Goal: among 11 crystals that contain arsenic, find one with a band gap of 0.372 eV within 0.050 eV. The band gap is computed with HSE06+D3(BJ) in VASP for one candidate after another. I did not relax the structures in this step. They had been relaxed with r2SCAN beforehand.

The mean atomic mass of each candidate is known in advance, as listed here.

```
candidate,structure,mean atomic mass (u)
Al2GaSbAs2,P3m1,65.9
InAs,zinc blende,94.9
In4As3P,Cm,89.4
In2SbAs,P3m1,106.6
In3SbAsP,Cm,95.4
GaIn2Sb2As,Imm2,103.0
Al2GaBiAs2,P3m1,80.4
AlGa2As2P,Pm,57.9
Ga2InSb2As,Cm,95.5
BaAgAs,P6_3/mmc,106.7
Al5InSb5As,Cm,77.8
```

Earlier results for crystals that contain arsenic show that those with a higher mean atomic mass mostly have a smaller band gap. This relation guides the choice among the candidates.

1. I began with AlGa2As2P. Its band gap comes out as 2.098 eV.
2. Above the target, so next comes GaIn2Sb2As, whose mean atomic mass is higher at 103.0 u. It gives 0.160 eV.
3. A straight line through the last two points gives a target mean atomic mass of roughly 98.1 u. Among those left, Ga2InSb2As is closest at 95.5 u, and its result is 0.332 eV.

That matches the target of 0.372 eV, and the search ends after three runs.